**Crystals that contain scandium screened for volume per atom**

The task is to identify which of 10 crystals that contain scandium has a volume per atom within 0.100 Å³ of 12.747 Å³, calculating the volume per atom with SevenNet-0 in SevenNet 0.13.0 for one candidate at a time.

The mean atomic mass of each candidate is known in advance:

| candidate | mean atomic mass (u) |
|---|---|
| ScGaO3 (R3c) | 33 |
| Sc2AlGaO6 (P-6m2) | 28 |
| Sc3NiC4 (Immm) | 30 |
| Sc4Al2GaInN8 (Cmmm) | 33 |
| YScInN3 (C2/m) | 48 |
| ScCuSn2O6 (Amm2) | 44 |
| Y3ScIn4O12 (R3) | 48 |
| ScAlAg2O4 (P-3m1) | 44 |
| ScZn4AlO7 (P6_3/mmc) | 34 |
| YScTaNbO8 (P2) | 45 |

The search draws on a trend seen earlier for crystals that contain scandium: a higher mean atomic mass mostly comes with a larger volume per atom. First, Sc2AlGaO6 is calculated. Its volume per atom is 10.970 Å³. The result falls short of the target. Moving to a higher mean atomic mass, we take ScAlAg2O4 (44 u), which gives 12.806 Å³. This value matches the target of 12.747 Å³ within the tolerance, so the search ends with this crystal.